**Setting the volume per atom of TaNbW2 (P2/m) by biaxial strain in the (001) plane**

At which biaxial strain in the (001) plane does the volume per atom of TaNbW2 (P2/m) reach 17.153 Å³, within 0.030 Å³? Calculations with MACE-MPA-0 in MACE answer this question. Calculations can only be run at -2, -1, 0, +1 and +2 %.

At +2 %, the first run gives 17.296 Å³. So far the value is too high. Since stretching a crystal usually gives it more volume, the next setting lies on the side that corrects this, and 0 % gives 17.000 Å³. A straight line through the last two runs reaches the target at about +1.0 %. The nearest available setting is +1 %, which gives 17.139 Å³. That is close enough to 17.153 Å³, so the search stops after three runs.